# Matching a target effective electron mass within a set of crystals of space group P-3m1

We calculate the effective electron mass of 12 crystals of space group P-3m1 one by one with r2SCAN in VASP until one reaches 0.50 mₑ within 0.03 mₑ. Previous calculations already determine the minimum direct gap for every candidate, which the table summarises.

| candidate | minimum direct gap (eV) |
|---|---|
| Sc3C2I | 0.950 |
| CaMg2N2 | 2.761 |
| Ca2AsF | 0.374 |
| ScAl2GaO6 | 4.140 |
| Mg2NF | 0.749 |
| La2Se2S | 2.165 |
| Ba2MgO3 | 2.731 |
| Hf2CN4 | 3.084 |
| Zr2HfO6 | 4.222 |
| LaBiO3 | 2.952 |
| Ba2SrTi3O9 | 2.393 |
| Ca3HfTi2O9 | 2.966 |

Among crystals of space group P-3m1, a larger minimum direct gap mostly goes with a larger effective electron mass, according to earlier results. The search uses this to pick the next candidate.

1. The search starts at Ca2AsF, whose effective electron mass is 0.18 mₑ.
2. Since the result is too low, the next candidate has a larger minimum direct gap. We choose Ba2SrTi3O9 (2.393 eV) and obtain 0.63 mₑ.
3. A straight line through the last two results puts the target at a minimum direct gap of about 1.810 eV. Of the remaining candidates, La2Se2S comes closest, with 2.165 eV, and gives 0.59 mₑ.
4. The result is too high. A smaller minimum direct gap points to Sc3C2I, with 0.950 eV, and the calculation gives 0.50 mₑ.

This crystal is the one the search looks for, so it ends here.